**Search among crystals of space group Cmmm that contain tin for a target volume per atom**

The search covers 9 crystals of space group Cmmm that contain tin. Volume per atom is calculated successively with SevenNet-0 in SevenNet until a value within 0.800 Å³ of 29.405 Å³ is found.

Mean atomic mass is already known for each candidate:

| candidate | mean atomic mass (u) |
|---|---|
| Si3SnO8 | 28 |
| Zn2SnO4 | 45 |
| CdSn2Pb3Te6 | 145 |
| LaSn2 | 125 |
| GeSnS2O2 | 48 |
| GeSnO4 | 43 |
| HfSnO4 | 60 |
| SiGe2SnO8 | 35 |
| HfSn3O8 | 55 |

In earlier results for crystals of space group Cmmm that contain tin, mean atomic mass and volume per atom mostly rise together: a higher mean atomic mass means a larger volume per atom. This informs which candidate is tried.

CdSn2Pb3Te6 is calculated first. Result: 33.575 Å³.

This is too high, so a crystal with a lower mean atomic mass is next: LaSn2, with 125 u. It gives 29.369 Å³.

Search complete: this crystal meets 29.405 Å³.